Crystals of space group C2: identification of a crystal with a specified band gap

Calculations with PBEsol in Quantum ESPRESSO 7.5 were performed for one candidate at a time, to identify which of 13 crystals of space group C2 has a band gap of 4.69 eV within 0.20 eV.

The following table lists the known mean atomic mass of each candidate.

<table>
<tr><th>candidate</th><th>mean atomic mass (u)</th></tr>
<tr><td>LaScSi2O7</td><td>32.0</td></tr>
<tr><td>HfSi2O6</td><td>36.7</td></tr>
<tr><td>YScN2</td><td>40.5</td></tr>
<tr><td>TaAl2W3Mo2</td><td>122.3</td></tr>
<tr><td>TiSi3O8</td><td>21.7</td></tr>
<tr><td>HfSi3O8</td><td>32.6</td></tr>
<tr><td>Al2In5N7</td><td>51.9</td></tr>
<tr><td>Sc2BiSbS4</td><td>68.6</td></tr>
<tr><td>AuAsP2S7</td><td>50.8</td></tr>
<tr><td>LiTaP3HO10</td><td>27.6</td></tr>
<tr><td>Ga2In3Sb5</td><td>109.3</td></tr>
<tr><td>Y2Sc2AlGaN6</td><td>37.4</td></tr>
<tr><td>ZrSi3O8</td><td>25.3</td></tr>
</table>

Earlier results for crystals of space group C2 show that those with a higher mean atomic mass mostly have a smaller band gap. This trend guided the choice of candidates.

The calculation for ZrSi3O8, taken first, yields 5.26 eV.

To lower the result, a candidate with a higher mean atomic mass was selected: LaScSi2O7, with 32.0 u. It gives 4.72 eV.

This crystal is the one sought, and the search ends after two runs.